## Selecting one of the crystals of space group R3 that contain oxygen by its Debye temperature

This experiment searches 10 crystals of space group R3 that contain oxygen for a Debye temperature of 534 K, allowing 9 K either way. Each candidate is calculated separately with MACE-MPA-0, using MACE 0.3.16.

The following values of mean nearest-neighbour distance come from earlier calculations on the candidates.

```json
[
  {"candidate": "LaScRu2O6", "mean nearest-neighbour distance (Å)": 2.103},
  {"candidate": "LiSn2SbO6", "mean nearest-neighbour distance (Å)": 2.092},
  {"candidate": "Mg2Zn2Ge3SnO12", "mean nearest-neighbour distance (Å)": 1.950},
  {"candidate": "La3ScO6", "mean nearest-neighbour distance (Å)": 2.243},
  {"candidate": "MgTiZnSnO6", "mean nearest-neighbour distance (Å)": 1.972},
  {"candidate": "Na2ZrMoO6", "mean nearest-neighbour distance (Å)": 2.052},
  {"candidate": "LiAgBi2O6", "mean nearest-neighbour distance (Å)": 2.145},
  {"candidate": "LaScFeBiO6", "mean nearest-neighbour distance (Å)": 2.115},
  {"candidate": "K2NbBiO6", "mean nearest-neighbour distance (Å)": 2.173},
  {"candidate": "TiRu2BiO6", "mean nearest-neighbour distance (Å)": 2.040}
]
```

For crystals of space group R3 that contain oxygen, earlier results suggest that the mean nearest-neighbour distance and the Debye temperature mostly move in opposite directions. Candidates with a larger mean nearest-neighbour distance are therefore expected to have a lower Debye temperature.

The first candidate is MgTiZnSnO6, with a Debye temperature of 478 K. Since the value is too low, the next crystal should have a smaller mean nearest-neighbour distance. The choice is Mg2Zn2Ge3SnO12, at 1.950 Å, and it yields 530 K. The result matches the target of 534 K within the tolerance, and this crystal is the one sought. The search ends after two runs.